Crystals of space group P3m1 that contain arsenic screened for minimum direct gap

I used HSE06 in VASP 6.6.1 to find which of 12 crystals of space group P3m1 that contain arsenic reaches a minimum direct gap of 1.9 eV. The tolerance was 0.1 eV, and each run covered one candidate. The structures were not relaxed with the method used here. That step was done with PBEsol.

This table lists the known mean atomic mass of every candidate.

```
candidate,mean atomic mass (u)
Al3In3AsP5,54.6
Al2InAs3,65.6
GaIn3As4,89.2
NaLi5As2,25.9
AlIn2As3,80.2
In6As5P,91.2
Al6As5P,47.3
Ga6As5P,68.7
Al3Ga3SbAs5,65.5
AlBAs2,46.9
B3SbAs2,50.7
Al3AsP2,36.3
```

The choice was guided by earlier results for crystals of space group P3m1 that contain arsenic. In those, a higher mean atomic mass mostly came with a smaller minimum direct gap.

The search began with GaIn3As4. That gives 0.4 eV. Too low, so I picked Al3In3AsP5, whose mean atomic mass is lower at 54.6 u. Its result is 1.6 eV. The linear estimate from the last two results points to a mean atomic mass near 46.0 u. The closest remaining candidate is AlBAs2, with 46.9 u. Its result is 1.1 eV. With AlBAs2, the rule of thumb failed. Other factors besides mean atomic mass matter here. Since the last result fell short of the target, NaLi5As2 was tried next, as its mean atomic mass of 25.9 u was lower. It gave 1.9 eV. That matches the target of 1.9 eV. The search ends with this crystal, after four runs.